# Selection of a crystal with a target mean nearest-neighbour distance from crystals of space group R3m

Calculations with PET-OMAD-S in UPET were performed for one candidate at a time, in order to identify among 13 crystals of space group R3m one whose mean nearest-neighbour distance is 2.04 Å, within 0.02 Å.

Known values of mean atomic mass for the candidates are given in the table.

| candidate | mean atomic mass (u) |
|---|---|
| MgZn7O8 | 38 |
| Al3Ga4P7 | 41 |
| Si4Ge4SnC | 53 |
| Ga2In2Bi2SbAs | 123 |
| Al2In3P4N | 54 |
| InB3P4 | 34 |
| In5As3N2 | 83 |
| TaCu3Se3S | 80 |
| Si6SnPb | 62 |
| MgSnAs2 | 73 |
| Li4Au2GePb | 88 |
| GaSbP6 | 47 |
| Hf2Ti2C3N | 63 |

In the search, use was made of the tendency, seen in earlier results for crystals of space group R3m, of a higher mean atomic mass to go mostly with a larger mean nearest-neighbour distance.

The calculation for GaSbP6, taken first, gave 2.31 Å. Too high a result led to the choice of a crystal with a lower mean atomic mass, namely InB3P4 (34 u), which yielded 2.04 Å. This crystal was therefore identified as the one sought, after two runs.